The share of Sc replaced by Bi at which Sc2GeTe2Se2 (Pmm2) attains a density of 6.30 g/cm³, within 0.08 g/cm³, is sought through calculations with MACE-MPA-0 in MACE. The computed data cover only the settings 0, 25, 50, 75 and 100 %.

Run one, at 50 %, gives 5.91 g/cm³.
The result falls short of the target, and a single run fixes no direction, so a trial at 0 % is made, giving 5.10 g/cm³.
A straight line through the last two runs reaches the target at about 74 %, and the nearest available setting, 75 %, gives 6.33 g/cm³.
The target of 6.30 g/cm³ is thus met within the tolerance.

The runs are tabulated below in order of execution.

| share replaced (%) | density (g/cm³) |
|---|---|
| 50 | 5.91 |
| 0 | 5.10 |
| 75 | 6.33 |